The strain along [001] under uniaxial stress is to be found at which ScS (rock salt) has a Fermi velocity of 7.231 ×10⁵ m/s, within 0.020 ×10⁵ m/s. Calculations are done with r2SCAN in the unnamed plane-wave code. Runs are restricted to the settings 0, +0.8, +1.6 and +2.4 %.

The search begins at 0 %, which gives 7.482 ×10⁵ m/s.

The result from the first run, made at one end of the settings, is too high. The search is thus confined to one side, and +0.8 % follows. The value obtained is 7.388 ×10⁵ m/s.

A straight line through the two latest results meets the target at about +2.14 %. The setting +2.4 % is taken as nearest and gives 7.186 ×10⁵ m/s.

The target is enclosed by the runs at +0.8 % and +2.4 %, so +1.6 % is run next and gives 7.285 ×10⁵ m/s.

The results of +1.6 % and +2.4 %, two neighbouring settings, lie on either side of 7.231 ×10⁵ m/s. Neither is within the tolerance, so no setting is found. The nearer result is that of +2.4 %, 7.186 ×10⁵ m/s. Interpolating linearly gives an estimate of about +2.04 %.